Which of 11 crystals of space group P4/mmm reaches a density of 9.56 g/cm³, within 0.20 g/cm³? We answer this with MACE-MPA-0 in MACE 0.3.16, calculating one candidate at a time.

The following table gives the known mean atomic mass for all candidates.

| candidate | mean atomic mass (u) |
|---|---|
| InAgPt2 | 153.21 |
| Ba2SO | 80.68 |
| Cu5Ag | 70.93 |
| ZrMoC2 | 52.80 |
| BaAl2PbO6 | 49.45 |
| La3Al2FeO9 | 44.70 |
| KScTi2O6 | 27.58 |
| BaSrZrHfO6 | 59.07 |
| ZnSnO2 | 54.02 |
| CaPd2As2 | 80.55 |
| PrBi2IO4 | 93.72 |

For crystals of space group P4/mmm, earlier results link a higher mean atomic mass to a higher density in most cases, and the choice of the next candidate follows this trend.

1. The first candidate is Ba2SO, with a density of 4.73 g/cm³.
2. To raise the value, the next candidate is InAgPt2, with a higher mean atomic mass of 153.21 u. It gives 14.86 g/cm³.
3. To bring the value down, the next candidate is PrBi2IO4, with a lower mean atomic mass of 93.72 u. It gives 7.92 g/cm³.

After three runs, the search stops with no crystal found. The results and the search rule place the mean atomic mass of the wanted crystal between 93.72 u and 153.21 u. No untried candidate lies in this interval. The nearest value comes from PrBi2IO4, with 7.92 g/cm³.